Goal: the biaxial strain in the (001) plane at which LiZr2InNi (Cmmm) has a volume per atom of 18.428 Å³, within 0.020 Å³. Calculations with PBE in GPAW 26.7.0. Runs are possible only at -1, -0.5, 0, +0.5 and +1 %.

Start at +1 %, giving 18.682 Å³.

Because stretching a crystal usually gives it more volume and the current value is too high, +0.5 % is tried next. It gives 18.594 Å³.

A straight line through the last two runs reaches the target near −0.44 %. The nearest available setting is −0.5 %, which gives 18.422 Å³.

This lies within tolerance. No further runs are needed.